**Finding the strain along [11-20] under uniaxial stress that gives AlCuAg2 (P3m1) the density I want**

The question is at which strain along [11-20] under uniaxial stress the density of AlCuAg2 (P3m1) reaches 8.510 g/cm³, within 0.005 g/cm³, and PBEsol calculations in VASP 6.6.1 are used to find it. Keep in mind that the available settings are limited to -1.6, -0.8, 0, +0.8 and +1.6 %.

Starting at 0 %, the calculation yields 8.457 g/cm³. Because stretching a crystal usually lowers its density, a result that is too low points toward −0.8 %. Running that setting gives 8.482 g/cm³.

A straight line through the last two runs reaches the target at about −1.70 %. The nearest available setting is −1.6 %, which gives 8.509 g/cm³. That meets the target within the tolerance, so we can stop here.